A search by band gap among crystals that contain aluminium

Which of 9 crystals that contain aluminium has a band gap of 0.60 eV, within 0.02 eV? We calculate the band gap with PBEsol in GPAW 26.7.0, one candidate at a time. We know the mean nearest-neighbour distance of each candidate from earlier calculations, and the table shows these values.

```
candidate       structure  mean nearest-neighbour distance (Å)
AlCuAs2P2              C2                               2.3299
Al5In3Bi2Sb4P2         Cm                               2.5701
Al3In2Sb2As3           Cm                               2.5403
AlGaSbAs             Pmm2                               2.5279
AlAgHg2Te4          I-42m                               2.6964
AlInTe3               R-3                               2.7883
Al2NiRu            P4/mmm                               2.5370
TiAl6Mo            P4/mmm                               2.6800
Al4GaInAs6           P3m1                               2.4766
```

Earlier results for crystals that contain aluminium guide the search. In these crystals, the band gap is mostly smaller when the mean nearest-neighbour distance is larger. For AlGaSbAs, the first candidate, the calculated band gap is 0.15 eV. The value falls short, so the search moves to a smaller mean nearest-neighbour distance. AlCuAs2P2, at 2.3299 Å, returns 0.84 eV. Too high, so we pick a crystal with a larger mean nearest-neighbour distance, namely Al4GaInAs6 at 2.4766 Å. It yields 0.58 eV. So the search ends here, with the crystal it looks for.